Using PBEsol in Quantum ESPRESSO 7.5, we determine at which share of Nb replaced by W the mean nearest-neighbour distance of NbVC (P3m1) comes to 2.0774 Å, within 0.0020 Å. For this question, results exist at 0, 33.3, 66.7 and 100 % only.

A first calculation at 100 % yields 2.0431 Å. Run one used an extreme setting and fell short of the target. With only one direction left to try, 33.3 % came next and gave 2.0594 Å. The last step went the right way but not far enough, so the next run goes further, to 0 %. It gives 2.0770 Å. Since this lies within the tolerance, the search is finished.

All runs discussed so far are collected in the following table, in the order they were made.

```
share replaced (%)  mean nearest-neighbour distance (Å)
100                                              2.0431
33.3                                             2.0594
0                                                2.0770
```